# Locating a wanted longitudinal speed of sound among crystals that contain aluminium

Which of 11 crystals that contain aluminium reaches a longitudinal speed of sound of 8.66 km/s, within 0.10 km/s? To answer this, the longitudinal speed of sound is calculated with RPBE in SIESTA, one candidate after another.

The mean nearest-neighbour distance of each candidate, known from earlier calculations, is listed in the following table.

| candidate | structure | mean nearest-neighbour distance (Å) |
|---|---|---|
| AlCo | CsCl type | 2.49 |
| ScAlO3 | R3c | 1.94 |
| Al2SbAs | P-4m2 | 2.58 |
| Al3SbAs2 | P3m1 | 2.54 |
| Sc3AlO6 | R3 | 2.00 |
| Ba2NbAlO6 | Fm-3m | 2.18 |
| Ba2TaAlO6 | Fm-3m | 2.18 |
| Y2ScAlN4 | P2/m | 2.28 |
| AlIr | CsCl type | 2.62 |
| AlRu | CsCl type | 2.62 |
| TiAlRu2 | Heusler | 2.65 |

Earlier results for crystals that contain aluminium show that those with a larger mean nearest-neighbour distance mostly have a lower longitudinal speed of sound, and this trend guides the choice of candidates.

1. The search begins with TiAlRu2, whose longitudinal speed of sound comes out as 6.31 km/s.
2. This falls short of the target, and the search therefore turns to a crystal with a smaller mean nearest-neighbour distance, namely Ba2NbAlO6 (2.18 Å). Its result is 6.62 km/s.
3. The result lies below the target, so the next candidate should have a smaller mean nearest-neighbour distance. This is ScAlO3, whose mean nearest-neighbour distance is 1.94 Å, and it yields 8.77 km/s.
4. A straight line through the last two results puts the target at a mean nearest-neighbour distance of about 1.95 Å. Among the remaining candidates, Sc3AlO6 comes nearest, with 2.00 Å, and it gives 8.60 km/s.

It follows that this is the crystal being looked for, found after four runs.